## Matching a wanted shear modulus among crystals that contain indium

We look for a crystal among 15 crystals that contain indium with a shear modulus of 31.6 GPa, to within 1.0 GPa. Each run covers one candidate, with PET-MAD-S 1.6+D3(BJ) in UPET. The mean nearest-neighbour distance of each candidate is known from earlier calculations:

| candidate | structure | mean nearest-neighbour distance (Å) |
|---|---|---|
| Al2GaIn2Sb5 | Imm2 | 2.68 |
| GaIn2As2N | I-4m2 | 2.33 |
| In2SeS | P-3m1 | 2.58 |
| InB7N8 | Cm | 1.49 |
| GaIn5Sb6 | P-4m2 | 2.78 |
| GaInAs2 | P-4m2 | 2.51 |
| InBiSb4Te9 | Cm | 2.99 |
| ScInN2 | Pna2_1 | 2.11 |
| In2SeS | Pmn2_1 | 2.56 |
| Al2GaIn2P5 | R3m | 2.39 |
| Ga4InAs5 | I-4 | 2.46 |
| In8Te2Se3S3 | Pm | 2.61 |
| Al2InP3 | I-4m2 | 2.40 |
| GaIn4As5 | Imm2 | 2.56 |
| AlGaIn3Sb5 | Cm | 2.70 |

For crystals that contain indium, earlier results link a larger mean nearest-neighbour distance mostly to a lower shear modulus. The next candidate is chosen accordingly.

The first calculation, for GaIn2As2N, gives 37.3 GPa. Above target. The next candidate, GaInAs2, has a larger mean nearest-neighbour distance of 2.51 Å and gives 32.1 GPa. That matches the target of 31.6 GPa, so this crystal is the one sought. The search ends after two runs.